The aim here is to find the biaxial strain in the (0001) plane at which Al2InP3 (P3m1) has a mean nearest-neighbour distance of 2.3828 Å, give or take 0.0010 Å, using calculations with PBEsol in the unnamed plane-wave code. Only certain settings are open to the calculations here, namely -3.6, -2.4, -1.2 and 0 %.

The opening run is made at 0 % and returns 2.3894 Å. At this point the value is too high. It is well established that stretching a crystal usually moves its atoms apart, so -2.4 % is the sensible next step. It gives 2.3757 Å. A linear estimate from the last two runs points to roughly -1.2 %, so the next run is at -1.2 %, the nearest available, giving 2.3828 Å. That lies within the tolerance, and no further runs are needed.